Target: ionisation energy = 4.779 eV ± 0.060 eV. Candidates: 11 films that contain sulfur. Method: LDA in SIESTA 5.4.2, one candidate per run. The atomic positions and cell shapes come from an earlier relaxation with PBEsol. Known band gap of the candidates (earlier calculations):

| candidate | crystal structure | film | band gap (eV) |
|---|---|---|---|
| HfSO(001) | P2_13 | 5.6 Å | 2.5 |
| CdHgTeS(11-20) | R3m | 4.4 Å | 1.8 |
| Pb5Te2S3(11-20) | R-3m | 8.6 Å | 1.0 |
| InTlS2(11-20) | P6_3/mmc | 9.6 Å | 0.6 |
| Li2ScBiS4(010) | C2/m | 9.4 Å | 1.1 |
| Ge2TeS(010) | Cm | 6.0 Å | 0.6 |
| LiNbS3(11-20) | R-3 | 9.2 Å | 0.8 |
| MgZn2S3(11-20) | P3m1 | 3.9 Å | 3.2 |
| Zn2Cd3Se2S3(11-20) | R3m | 6.1 Å | 2.0 |
| GeSnSeS(11-20) | R3m | 6.0 Å | 0.5 |
| Ga2SeS(100) | Pmn2_1 | 7.5 Å | 1.3 |

In earlier results for films that contain sulfur, the ionisation energy mostly rises with the band gap: a larger band gap goes with a higher ionisation energy. The candidates are chosen accordingly.

The first run, on Ga2SeS(100), yields 5.826 eV.

The result exceeds the target. The next candidate has a smaller band gap: GeSnSeS(11-20) (0.5 eV), giving 4.653 eV.

Since the value lies below the target, InTlS2(11-20) is chosen for its larger band gap of 0.6 eV. It yields 4.795 eV.

This is the crystal sought. The search is complete after three runs.